### Finding the pressure that gives Ba2CuAuAs2 (P-6m2) a target lattice parameter c

To find the pressure that brings the lattice parameter c of Ba2CuAuAs2 (P-6m2) to 8.66 Å (within 0.03 Å), I ran a series of r2SCAN calculations with VASP. For this one, runs can be done at 0, 2, 4, 6 and 8 GPa and nowhere in between.

A first calculation at 0 GPa comes out at 9.16 Å.

At this point the result is too high. The physics helps here: pressure usually shortens the lattice parameters. So 2 GPa is the sensible next step, and it returns 9.01 Å.

A linear estimate from the last two runs says about 6.7 GPa. So the next run is at 6 GPa, the nearest available, giving 8.76 Å.

Fitting a straight line to the last two runs suggests 7.6 GPa. The closest setting on offer is 8 GPa, and the result is 8.66 Å.

The result is within the tolerance around the target, which ends the search after four runs.